Which of 10 crystals of space group Pmm2 that contain phosphorus has a minimum direct gap of 0.406 eV, to within 0.040 eV, is determined by calculating one candidate after another with LDA in GPAW.

Earlier calculations provide the mean nearest-neighbour distance of every candidate, as summarised in the table below.

| candidate | mean nearest-neighbour distance (Å) |
|---|---|
| Al3InP3N | 2.225 |
| AlGaSbP | 2.445 |
| Al4SbAsP2 | 2.416 |
| GaInAsP | 2.435 |
| Al3InAsP3 | 2.391 |
| Al4AsP3 | 2.364 |
| B4SbAsP2 | 2.009 |
| Al4As3P | 2.400 |
| Al3InSbP3 | 2.425 |
| AlInSbP | 2.497 |

For crystals of space group Pmm2 that contain phosphorus, a larger mean nearest-neighbour distance has been found in earlier results to go mostly with a smaller minimum direct gap, and the selection was guided accordingly.

For Al3InP3N, the first candidate, the minimum direct gap is calculated to be 0.912 eV.

A crystal with a larger mean nearest-neighbour distance is required because the result lies above the target. Al4As3P, with a mean nearest-neighbour distance of 2.400 Å, is calculated next and gives 1.278 eV.

The result for Al4As3P departs from the target despite the rule of thumb. Since the mean nearest-neighbour distance is evidently not all that matters, the search is continued with the remaining candidates. As the value exceeds the target, a candidate with a larger mean nearest-neighbour distance is chosen, namely AlInSbP (2.497 Å), which yields 0.354 eV.

The straight line through the latest two results reaches the target near a mean nearest-neighbour distance of 2.492 Å. AlGaSbP, whose mean nearest-neighbour distance of 2.445 Å is the closest of the remaining candidates, is calculated next and gives 0.394 eV.

This is within the tolerance of the target, 0.406 eV, and this crystal is therefore identified as the one sought. The search ended after four runs.